This section determines the strain along [0001] under uniaxial stress at which the density of Li2TiWO6 (R3) equals 5.35 g/cm³ to within 0.01 g/cm³, using MACE-MPA-0 calculations in MACE. Calculations can be carried out only at -2.4, -1.2, 0, +1.2 and +2.4 %.

The search begins at 0 %, where the value is 5.38 g/cm³.

The current value is too high. It is known that stretching a crystal usually lowers its density. The search therefore moves to +1.2 %, which yields 5.35 g/cm³.

This value meets the target of 5.35 g/cm³ within the tolerance, and no further run is needed.